Finding the thickness of a hydrogen-capped film with (110) faces that gives SiC (zinc blende) the ionisation energy we want

We want the thickness of a hydrogen-capped film with (110) faces at which the ionisation energy of SiC (zinc blende) reaches 5.11 eV, within 0.01 eV, and we find it with PBE calculations in VASP 6.6.1. The runs are limited to 4.6, 7.7, 10.8 and 13.9 Å, and nothing in between.

Our first try is at 10.8 Å, and it comes out at 5.08 eV. That lands below the target. To see which way to go, we run a second time at 13.9 Å and get 5.06 eV. That step goes the wrong way, so we cross over to 4.6 Å, on the other side, and get 5.24 eV. The target falls between what we get at 4.6 Å and at 10.8 Å. We try 7.7 Å, in between, and it gives 5.11 eV. That falls inside the tolerance around the target, and we are done after four runs.

Below, the runs appear in the order we made them, each one as described above.

```
thickness (Å)  ionisation energy (eV)
10.8                             5.08
13.9                             5.06
4.6                              5.24
7.7                              5.11
```